Which of 10 crystals of space group P3m1 has a maximum zone-centre phonon frequency without LO shift of 224.0 cm⁻¹, to within 20.0 cm⁻¹? To answer this, the maximum zone-centre phonon frequency without LO shift is calculated candidate by candidate with MACE-MPA-0, using MACE. For each candidate, the bulk modulus is already known from previous calculations, as the table shows.

| candidate | bulk modulus (GPa) |
|---|---|
| TaMo7N8 | 371 |
| Ge2SnTeSe2 | 29 |
| VMoSiC | 176 |
| VWCN | 343 |
| GaInSbN | 55 |
| HfTiCrN3 | 245 |
| In6As5N | 58 |
| Zn6TeSe2S3 | 57 |
| NiCu2Ir | 194 |
| TiCr3Mo4N8 | 358 |

For crystals of space group P3m1, earlier results indicate that a higher bulk modulus mostly comes with a higher maximum zone-centre phonon frequency without LO shift, so the next candidate is picked accordingly.

As the first candidate we take TaMo7N8. Its maximum zone-centre phonon frequency without LO shift comes out at 634.5 cm⁻¹. The result is above the target, so we continue with Ge2SnTeSe2, a candidate with a lower bulk modulus (29 GPa), and obtain 185.4 cm⁻¹. By a straight line through the last two results, the target lies near a bulk modulus of 58 GPa. In6As5N comes closest among the rest (58 GPa) and gives 508.5 cm⁻¹. The straight line through the last two results hits the target near 32 GPa in bulk modulus. Of the crystals left, GaInSbN is nearest, with 55 GPa. It comes out at 457.4 cm⁻¹. With the target set at 224.0 cm⁻¹, the computed values and the rule behind the search indicate that the crystal sought should have a bulk modulus somewhere between 29 GPa and 55 GPa. None of the untried candidates lies in that range, so the search ends after four runs. The result that came nearest was 185.4 cm⁻¹, obtained for Ge2SnTeSe2.